# A crystal with a chosen transverse speed of sound from among crystals that contain oxygen

We search 13 crystals that contain oxygen for one with a transverse speed of sound of 3.122 km/s (to within 0.080 km/s), calculating candidates one by one with SevenNet-l3i5 in SevenNet 0.13.0. From earlier calculations, the candidates have the following values of volume per atom.

```
candidate  structure  volume per atom (Å³)
RbAlSiO4        P6_3                15.668
CuBiO3          R-3c                13.935
Ba2TiPbO6       Amm2                15.264
ScTiGa2O6         R3                10.771
Na2CuO2       I4/mmm                14.456
In2CO          P-6m2                15.753
ScAlSiO         R-3m                16.049
Ba3MgP2O      P4/mmm                32.668
Hf2SiSnO8        P-1                11.393
LaYAl2O6       Fm-3m                10.699
K2TaBiO6       Fm-3m                14.072
HfTi2VO8         P-1                11.099
TiSiN2O         P2_1                14.409
```

Since earlier results for crystals that contain oxygen mostly pair a larger volume per atom with a lower transverse speed of sound, we choose candidates accordingly. Our first calculation, for RbAlSiO4, yields 3.566 km/s. The value is above the target. The next candidate should have a larger volume per atom. ScAlSiO has 16.049 Å³, and it gives 3.088 km/s. With this result the crystal meets the target of 3.122 km/s, and we stop after two runs.